Which of 9 crystals of space group C2/m has a transverse speed of sound of 1.67 km/s, within 0.09 km/s? The transverse speed of sound is calculated with PET-MAD-S 1.6 in UPET for one candidate at a time.

The table below lists the mean nearest-neighbour distance of each candidate, taken from calculations made earlier.

\begin{tabular}{lr}
\hline
candidate & mean nearest-neighbour distance (Å) \\
\hline
Rb12IBr10Cl & 3.542 \\
Ti3CN2 & 2.114 \\
HfTa4C5 & 2.233 \\
Ta2Cl & 2.617 \\
Ta2Br & 2.692 \\
AlGaS3 & 2.295 \\
Ta2I & 2.749 \\
TiAl6W & 2.679 \\
La2SeNF & 2.537 \\
\hline
\end{tabular}

Among crystals of space group C2/m, a larger mean nearest-neighbour distance has mostly gone together with a lower transverse speed of sound in earlier results, and the choice of candidates follows this trend.

The first candidate is Ta2Cl, whose transverse speed of sound comes out as 2.00 km/s. The result is too high. The next candidate therefore has a larger mean nearest-neighbour distance: Ta2I, at 2.749 Å, which gives 2.14 km/s. The rule of thumb fails for Ta2I, whose result lies further from the target. Other things besides the mean nearest-neighbour distance matter, and the search continues. To bring the value down, a crystal with a larger mean nearest-neighbour distance is needed. Rb12IBr10Cl, with 3.542 Å, gives 1.72 km/s. After three runs, Rb12IBr10Cl is found to meet the target, with 1.72 km/s.